The target is a transverse speed of sound of 3.509 km/s, within 0.050 km/s. There are 11 crystals of space group P-3m1 to choose from. Candidates are calculated one by one, using SevenNet-0 in SevenNet. Each candidate comes with a known mean atomic mass. The values are listed here.

```
candidate  mean atomic mass (u)
Sn3TeSe2                  106.9
Nb8CN7                     53.3
HfNbN2                     74.9
Hf2CN4                     60.7
NiAgSn2                   101.0
ZrHfW2N4                   86.7
NiRu2                      86.9
ScGaAu2S4                  79.6
SrPb2F6                    68.4
Y2S3                       54.8
ZrWN2                      75.8
```

The choice is guided by earlier results. In crystals of space group P-3m1, the mean atomic mass and the transverse speed of sound mostly move in opposite directions. A higher mean atomic mass points to a lower transverse speed of sound. Start with NiRu2. The calculation gives 1.782 km/s. The value is too low. The next crystal, Y2S3, has a lower mean atomic mass: 54.8 u. It gives 2.154 km/s. Too low. The next candidate needs a lower mean atomic mass. That is Nb8CN7, at 53.3 u. Its result is 3.480 km/s. The value lies within the tolerance. The crystal we wanted has been found.